## Finding the strain along the line at right angles to a shortest lattice vector under uniaxial stress that gives GeSb2Te3Se (single layer) a chosen band gap

At which strain along the line at right angles to a shortest lattice vector under uniaxial stress does the band gap of GeSb2Te3Se (single layer) reach 0.338 eV, within 0.010 eV? This section answers the question with LDA calculations in GPAW. Before these calculations, the structures had been relaxed with another method, PBEsol. You may choose only among 0, +1.2, +2.4 and +3.6 %, since no other settings can be run.

The search begins with a run at 0 %, which gives 0.616 eV. The first run used a setting at one end of the range, and its value came out too high. Only settings on one side remain, so the next run uses +2.4 %. It gives 0.438 eV. Following a straight line through the last two points, the target should lie near +3.7 %. So the next run is at +3.6 %, the closest setting, and gives 0.331 eV. Since this is close enough to 0.338 eV, the search is complete.

Here is an overview of all the runs, given in the same order as they were made.

```
strain (%)  band gap (eV)
0                   0.616
2.4                 0.438
3.6                 0.331
```